The task is to identify, among 12 crystals that contain hydrogen, one with a band gap of 4.0 eV within 0.2 eV. Calculations with PBE in VASP 6.6.1 are carried out for one candidate at a time.

Each candidate's mean atomic mass, known beforehand, is given in the following table.

| candidate | structure | mean atomic mass (u) |
|---|---|---|
| SrAgHSe | P4/nmm | 68.87 |
| Rb2Ge2H5Br | P4/mmm | 40.11 |
| Ba2H3S6N | P-62m | 40.34 |
| ZrTiFe2H2 | Amm2 | 42.13 |
| RhH3 | R-3c | 26.48 |
| NaZr2HO5 | Cm | 31.83 |
| CoH2SeO5 | C2/c | 24.44 |
| ZrHfV2H8 | R-3m | 31.64 |
| Mg5Ge3H | I4/mcm | 37.82 |
| LiHF2 | R-3m | 11.49 |
| Na4H3F | P4/mmm | 14.25 |
| LiMgH3 | R3c | 6.85 |

The choice among the candidates draws on earlier results for crystals that contain hydrogen, in which those with a higher mean atomic mass mostly have a smaller band gap.

The first candidate is ZrHfV2H8, whose band gap comes out as 0.0 eV. As the value is too low, the search moved to a lower mean atomic mass, taking LiMgH3 (6.85 u). The outcome was 4.0 eV. As this agrees with the target of 4.0 eV, the crystal in question is the one sought, found after two runs.